The task: find, among 17 crystals that contain antimony, a crystal whose mean nearest-neighbour distance is 2.30 Å, within 0.05 Å. Each candidate gets its own MACE-MPA-0 calculation in MACE 0.3.16.

The mean atomic mass is known for all candidates. The table collects it.

```
candidate          mean atomic mass (u)
Sb2O3 (P-3m1)                      58.3
Al2In2Sb3N (Cmm2)                  82.9
ScSbO4 (Cmmm)                      38.5
HoScSb2 (R-3m)                    113.4
Ge4Bi3SbTe10 (Pm)                 128.6
Al2Ga2SbN3 (Pm)                    44.6
InAuSb2 (C2/m)                    138.8
AlInSb2N4 (P-4m2)                  55.2
Sn2SbCl (R-3m)                     98.7
Al4Sb3P (I-42m)                    63.0
GaGeSbSe4 (I-4m2)                  82.9
InSb2P3 (P-6m2)                    75.2
K2La2BiSb (Imm2)                  114.5
GaNi2Sb (Pmn2_1)                   77.2
SrBiSb (P4/nmm)                   139.5
Na3Sb (Fm-3m)                      47.7
In4Sb3P (Pmm2)                    106.9
```

Earlier results for crystals that contain antimony show that those with a higher mean atomic mass mostly have a larger mean nearest-neighbour distance. We use this to guide the choice.

1. The first candidate is InSb2P3. It gives 2.67 Å.
2. That is too high, so we turn to a crystal with a lower mean atomic mass: Al2Ga2SbN3, with 44.6 u. It gives 2.02 Å.
3. We fit a straight line to the last two results and read off a mean atomic mass of about 57.8 u. Next is Sb2O3, whose mean atomic mass of 58.3 u is closest. It gives 2.29 Å.

The result lies within the tolerance of the target, which makes this the crystal we seek.